Selecting among single layers that contain sulfur by electron affinity

Using LDA in GPAW 26.7.0, the electron affinity was computed candidate by candidate to find, among 15 single layers that contain sulfur, one at 5.913 eV within 0.060 eV. The calculations were carried out on structures relaxed with rev-vdW-DF2. Prior calculations supplied the band gap for the candidates, which is tabulated as follows.

| candidate | band gap (eV) |
|---|---|
| PtSeS | 1.401 |
| PdS2 | 1.130 |
| PtS2 | 1.708 |
| WMoS4 | 1.751 |
| MnSnP2S6 | 0.945 |
| CdSnP2S6 | 1.862 |
| GaSBr | 1.304 |
| MoS2 | 1.730 |
| Sc2Ge2S5 | 0.987 |
| CrSBr | 0.282 |
| Sn2SbS2I3 | 1.078 |
| CrGaS2Br2 | 0.250 |
| SnPS3 | 1.607 |
| PtSnS4 | 1.091 |
| MnPtS4 | 0.356 |

Previous results on single layers that contain sulfur showed the band gap and the electron affinity mostly moving in opposite directions, those with a larger band gap having a smaller electron affinity. This guided the search.

The calculation for MoS2, the first candidate, yielded 4.448 eV.

The result fell short of the target, so a candidate with a smaller band gap was calculated next. For MnPtS4, with 0.356 eV, the result was 5.925 eV.

The search among crystals ended here, as this candidate matched the target within the tolerance.